For AlGa2As3 (Imm2), the task is to tune the biaxial strain in the (001) plane until the mean nearest-neighbour distance is 2.4740 Å, within 0.0020 Å. Each setting is calculated with PBEsol in GPAW 26.7.0. The calculations can be done at 0, +1.5, +3 and +4.5 % and at no other settings.

Our first calculation was done at 0 %. It gives 2.4606 Å. Our current value was too low. Physics helps here: stretching a crystal usually moves its atoms apart. That fixes the side of the next setting, +3 %, and the run there gave 2.4854 Å. A straight line through the last two runs reaches the target at about +1.6 %. The nearest setting available is +1.5 %, and it gives 2.4730 Å. That meets the target of 2.4740 Å within the tolerance, which ends the search after three runs.

All runs mentioned above appear in the table below, in the same order in which they were made.

| strain (%) | mean nearest-neighbour distance (Å) |
|---|---|
| 0 | 2.4606 |
| 3 | 2.4854 |
| 1.5 | 2.4730 |